# Among elemental crystals, a crystal with the wanted bulk modulus

Among 10 elemental crystals, we look for one whose bulk modulus comes to 42 GPa, with a tolerance of 5 GPa. We compute the bulk modulus candidate by candidate, using SevenNet-l3i5 in SevenNet.

Earlier calculations give the volume per atom of each candidate, as listed below.

```json
[
  {"candidate": "Th", "structure": "fcc", "volume per atom (Å³)": 32.12},
  {"candidate": "Ge", "structure": "P6_3/mmc", "volume per atom (Å³)": 23.89},
  {"candidate": "Te", "structure": "Pm-3m", "volume per atom (Å³)": 32.67},
  {"candidate": "Cu", "structure": "P6_3/mmc", "volume per atom (Å³)": 11.78},
  {"candidate": "Ti", "structure": "P6/mmm", "volume per atom (Å³)": 17.01},
  {"candidate": "Ir", "structure": "hcp", "volume per atom (Å³)": 14.55},
  {"candidate": "Sn", "structure": "I4/mmm", "volume per atom (Å³)": 28.11},
  {"candidate": "Al", "structure": "hcp", "volume per atom (Å³)": 16.48},
  {"candidate": "Te", "structure": "P3_121", "volume per atom (Å³)": 35.42},
  {"candidate": "Ge", "structure": "diamond", "volume per atom (Å³)": 23.76}
]
```

The choice follows a trend from earlier results. In elemental crystals, the bulk modulus is mostly lower when the volume per atom is larger.

1. The search opens with Al, which gives 74 GPa.
2. To bring the result down, we look for a crystal with a larger volume per atom. Ge (diamond), at 23.76 Å³, gives 60 GPa.
3. Drawing a straight line through the last two points, we find the target at a volume per atom of roughly 33.12 Å³. We choose Te (Pm-3m), whose volume per atom of 32.67 Å³ lies closest, and obtain 46 GPa.

That is close enough to 42 GPa, and the search ends with this crystal.